The task is to find, among 10 crystals of space group R-3m, a crystal whose minimum optical phonon frequency is 88.5 cm⁻¹ within 4.0 cm⁻¹. Each candidate is computed in turn with HSE06 in the unnamed plane-wave code. Before starting, we collect the volume per atom of each candidate from earlier calculations in a table.

```json
[
  {"candidate": "HfTiC2", "volume per atom (Å³)": 11.3},
  {"candidate": "Hf2GaC", "volume per atom (Å³)": 16.3},
  {"candidate": "KInSe2", "volume per atom (Å³)": 27.4},
  {"candidate": "YHfN2", "volume per atom (Å³)": 12.8},
  {"candidate": "LuSiO", "volume per atom (Å³)": 16.4},
  {"candidate": "GaCuO2", "volume per atom (Å³)": 11.0},
  {"candidate": "CoNiO2", "volume per atom (Å³)": 9.4},
  {"candidate": "Ti3N2", "volume per atom (Å³)": 11.0},
  {"candidate": "Ga4C3", "volume per atom (Å³)": 12.3},
  {"candidate": "Ca2AuBrO2", "volume per atom (Å³)": 20.0}
]
```

Here we rely on earlier results for crystals of space group R-3m, in which a larger volume per atom mostly goes together with a lower minimum optical phonon frequency.

We begin with CoNiO2 and obtain 203.1 cm⁻¹.

To bring the value down, KInSe2 is calculated (volume per atom 27.4 Å³, larger): 88.3 cm⁻¹.

That result matches the target of 88.5 cm⁻¹, and the search stops after two runs.